This page records a search for the pressure that brings the density of ZrO2 (fluorite) to 6.15 g/cm³ (tolerance 0.01 g/cm³), using PET-OMat-S as implemented in UPET. Runs can be carried out at 0, 1.5, 3 and 6 GPa and at no other settings.

Starting at 0 GPa, the calculation returns 6.11 g/cm³. The result up to this point is too low. Given that pressure raises the density, the setting 1.5 GPa is taken next, and it gives 6.15 g/cm³. This agrees with the target of 6.15 g/cm³ within the tolerance, and the search ends after two runs.